Search among 15 crystals that contain mercury for an effective electron mass of 0.212 mₑ (tolerance 0.020 mₑ). Each candidate run separately, r2SCAN in VASP 6.6.1. Relaxation was done separately, with PBEsol.

Candidates with their band gap, as calculated before:

| candidate | structure | band gap (eV) |
|---|---|---|
| Zn2CdHgP2BrCl | Cm | 1.71 |
| Mg3HgO4 | Cm | 0.95 |
| Cd2HgSeS2 | P3m1 | 0.43 |
| MgCd2HgTe4 | I-4 | 1.21 |
| Cd2HgSe2S | Imm2 | 0.58 |
| ZnHgS2 | P3m1 | 0.88 |
| Cs4ZnHgCl8 | Pm | 3.59 |
| Mg2HgSe2S | I-4m2 | 1.56 |
| Zn2HgTe3 | I-4m2 | 0.93 |
| Hg4Te2SeS | Cm | 1.14 |
| Cd2HgTe2Se | P3m1 | 0.32 |
| Tl2HgSiTe4 | I-42m | 0.46 |
| LiHgPO4 | Pnma | 2.09 |
| Mg2Cd2HgSe4S | Pm | 0.94 |
| Mg8Hg4Te7Se4S | P3m1 | 0.71 |

For crystals that contain mercury, earlier results give a trend: where the band gap is larger, the effective electron mass is mostly larger. The choice of candidates follows this. Run 1, Cd2HgTe2Se: effective electron mass 0.042 mₑ. This is too low, so the next candidate has a larger band gap: Zn2HgTe3, with 0.93 eV. It gives 0.073 mₑ. To bring the result up, Mg2HgSe2S is calculated next, with a larger band gap of 1.56 eV. It gives 0.169 mₑ. A line through the last two points gives band gap near 1.84 eV. Zn2CdHgP2BrCl, at 1.71 eV, is nearest. Result 0.211 mₑ. That meets the target of 0.212 mₑ, so this crystal is the one looked for. Stopped after four runs.